Calculations with PBE in CP2K were made for one candidate after another, to find among 8 crystals of space group R-3m that contain chlorine one with a band gap of 2.557 eV within 0.080 eV. The crystal structures had been relaxed beforehand with PBEsol.

The mean atomic mass was already known for every candidate, as listed below.

| candidate | mean atomic mass (u) |
|---|---|
| AgAuCl2 | 93.9 |
| Li2HCl | 12.6 |
| Cs4MnAs2Cl12 | 61.1 |
| InAgCl2 | 73.4 |
| NaAgCl2 | 50.4 |
| CsMnCl3 | 58.8 |
| Na4TlBrCl4 | 51.8 |
| LiAgCl2 | 46.4 |

Earlier results for crystals of space group R-3m that contain chlorine had shown that those with a higher mean atomic mass mostly had a smaller band gap. This guided the choice of candidates.

Calculation began with CsMnCl3, whose band gap came out at 1.478 eV. The result fell short of the target, and LiAgCl2, whose mean atomic mass was 46.4 u, was chosen for its lower mean atomic mass. It gave 2.605 eV. The result matched the target of 2.557 eV within the tolerance, so this crystal was the one sought.